## Finding the pressure that gives CaH2 (fluorite) a target maximum zone-centre phonon frequency without LO shift

Here we search for the pressure that brings the maximum zone-centre phonon frequency without LO shift of CaH2 (fluorite) to 994.1 cm⁻¹ within 4.0 cm⁻¹, using AM05 in ABINIT 10.8.3. We can only run the calculation at the following settings: 0, 1.5, 3 and 4.5 GPa.

We start at 0 GPa and obtain 921.9 cm⁻¹.
With the first run at one end of the range giving too low a value, the search can only continue toward the other end. The next step is 3 GPa, which yields 974.7 cm⁻¹.
A straight line through the last two runs reaches the target at about 4.1 GPa. The nearest setting available is 4.5 GPa, and it gives 995.6 cm⁻¹.
With this, we are within the tolerance of the target, and no further runs are needed.